Calculations with MACE-MPA-0 in MACE are used to find the biaxial strain in the (110) plane at which TiSiC2 (P-4m2) attains a volume per atom of 11.65 Å³, to within 0.01 Å³. Calculations are available only at the settings -3, -2, -1 and 0 %.

Starting at −1 %, the calculation returns 11.74 Å³. The value obtained so far is too high. Since stretching a crystal usually gives it more volume, the next run uses −2 %, which gives 11.65 Å³. The target of 11.65 Å³ is thereby met within the tolerance, and the search ends after two runs.